Search over pressure for a target lattice parameter a of CrW3O12 (Cm)

Wanted is the pressure at which the lattice parameter a of CrW3O12 (Cm) comes to 10.615 Å, give or take 0.020 Å. The answer comes from calculations with PET-OMat-S in UPET 0.3.1. Runs are possible only at 0, 10, 15 and 20 GPa.

The first run is at 15 GPa and gives 10.540 Å. So far the value is too low. It is known that pressure usually shortens the lattice parameters. This points to 10 GPa as the next setting. The result is 10.625 Å. At 10 GPa, the value of 10.625 Å meets the target of 10.615 Å.